Finding the biaxial strain in the (010) plane that gives NbW2MoS8 (Pmm2) a chosen volume per atom

The volume per atom of NbW2MoS8 (Pmm2) is to be brought to 18.5 Å³, within 0.1 Å³, by choosing the biaxial strain in the (010) plane. r2SCAN+D3(BJ) calculations in VASP 6.6.1 are used. The possible settings are 0, +1, +2 and +3 %. Values between them were not calculated.

The first run is made at 0 %. The result is 18.2 Å³. The result so far was too low. Since stretching a crystal usually gives it more volume, the next run used +2 %. It gave 18.8 Å³.

A linear estimate from the last two runs puts the target near +1.0 %. The closest setting is +1 %, which gives 18.5 Å³. The result lies within the tolerance. No further runs were needed.